The band gap of Li2TaNbO6 (R-3) depends on the strain along [0001] under uniaxial stress. We look for the strain along [0001] under uniaxial stress that gives 4.56 eV, within 0.01 eV. For this we run HSE06@PBE calculations in GPAW. The atomic positions and cells had already been relaxed with PBE. Only a fixed set of settings is available. These are 0, +1.5, +3 and +4.5 %.

We begin with +3 %. This gives 4.63 eV. We are above the target. With one run, the trend is unknown. The next run is at +4.5 % and gives 4.56 eV. The tolerance is met. The search took two runs in total.